The minimum direct gap of crystals of three elements: a search for a given value

Among 12 crystals of three elements, a crystal with a minimum direct gap of 5.5 eV, within 0.1 eV, was sought. Candidates were calculated one after another with PBEsol+D3(BJ) in SIESTA. For all candidates, the mean atomic mass had already been established. It is listed below.

```
candidate	structure	mean atomic mass (u)
Ga2InN3	Imm2	49
SrMg2Sb2	P-3m1	76
ZnGeP2	I-42d	50
Zn2TeS	P6_3mc	73
Si3GeO8	Cmmm	24
GaInS2	R3m	62
In7As3P4	Cm	82
Ca2IN	R-3m	55
CaSO4	F-43m	23
LiZnAs	half-Heusler	49
ZnHgSe2	P-4m2	106
Al4Se3S	P3m1	47
```

Earlier results for crystals of three elements showed that those with a higher mean atomic mass mostly had a smaller minimum direct gap, and this guided the choice of candidates.

For the first candidate, GaInS2, the calculation gave a minimum direct gap of 1.0 eV. Since the result was too low, the next candidate was chosen with a lower mean atomic mass. This was Si3GeO8 (24 u), which gave 3.6 eV. As the result lay below the target, CaSO4 was taken next for its lower mean atomic mass of 23 u, and it gave 5.5 eV. With this result the crystal being looked for had been found, after three runs.